A screen of crystals that contain scandium for a chosen band gap

The target is a band gap of 2.77 eV, within 0.20 eV, and the candidates are 13 crystals that contain scandium. Calculations with PBEsol in GPAW 26.7.0 are run for one candidate after another. The crystal structures used here were relaxed beforehand with PBE.

The candidates are listed below together with their mean atomic mass, which does not need to be calculated.

| candidate | structure | mean atomic mass (u) |
|---|---|---|
| YSc2AlO6 | R3 | 30.18 |
| ScGeSbTe4 | Cmme | 107.11 |
| ScNbPb2O6 | Amm2 | 64.83 |
| ScGaO3 | R-3 | 32.54 |
| ScAl2InN4 | Pm | 33.72 |
| Lu2ScTl9 | P-3m1 | 186.19 |
| Lu2ScAlO6 | P-6m2 | 51.79 |
| Sc2GaBi3 | P-6m2 | 131.10 |
| YSc2N3 | C2/m | 36.81 |
| ScGaAu | P6_3mc | 103.88 |
| LaSc3Co4Te4 | P-43m | 84.99 |
| YScO3 | R3c | 36.37 |
| CuScO2 | P6_3/mmc | 35.12 |

Previous results for crystals that contain scandium point to a common trend, in which candidates with a higher mean atomic mass mostly have a smaller band gap. This trend is used to pick the next candidate.

1. Starting with Sc2GaBi3, the calculated band gap is 0.00 eV.
2. Since the value is too low, a candidate with a lower mean atomic mass is chosen next. This is Lu2ScAlO6, whose mean atomic mass is 51.79 u, and its result is 2.83 eV.

The search is complete after two runs, because this crystal matches the target within the tolerance.